## Determination of the strain along [001] under uniaxial stress that yields a prescribed band gap in GaIn3TeSe3 (Cm)

For GaIn3TeSe3 (Cm), the strain along [001] under uniaxial stress giving a band gap of 0.160 eV within 0.010 eV is searched for, using PBE+D3(BJ) as implemented in VASP 6.6.1. The settings considered here are restricted to -1, 0, +1 and +2 %.

The first run, at 0 %, yields 0.297 eV. The result exceeds the target. A second run, at -1 %, is needed to establish the direction, and it gives 0.359 eV. A linear estimate from the last two runs places the target near +2.2 %. The closest setting available is +2 %, and it yields 0.163 eV. This lies within the tolerance, and the search was concluded after three runs.